To find a crystal among 12 crystals that contain cobalt whose transverse speed of sound is 3.46 km/s, within 0.06 km/s, we run PET-OMat-S calculations in UPET for one candidate at a time. The table below lists the mean nearest-neighbour distance of each candidate, taken from earlier calculations.

| candidate | structure | mean nearest-neighbour distance (Å) |
|---|---|---|
| HfCoSi | half-Heusler | 2.50 |
| Co7Cu | Cmm2 | 2.47 |
| Co9Pd | Amm2 | 2.46 |
| Co3Ni3Ru | R3m | 2.48 |
| Ba2Mg3Zr2Co2 | P2/m | 2.83 |
| CoNiSn8 | C222 | 2.71 |
| CoGe2 | I4/mcm | 2.52 |
| Mg5Co9P7 | P-6 | 2.30 |
| Co3AuSn4 | P2/m | 2.58 |
| Mn2Co3Pt3 | Pmm2 | 2.53 |
| FeCoB2 | Pmma | 1.96 |
| MnCoNi | P3m1 | 2.43 |

For crystals that contain cobalt, a larger mean nearest-neighbour distance mostly goes with a lower transverse speed of sound, as earlier results show. We use this to choose among the candidates. The search opens with Co3Ni3Ru, whose transverse speed of sound is 3.30 km/s. This is too low, so we turn to a crystal with a smaller mean nearest-neighbour distance: MnCoNi, with 2.43 Å. It gives 3.41 km/s. The result agrees with 3.46 km/s within the tolerance, so this is the crystal that was sought.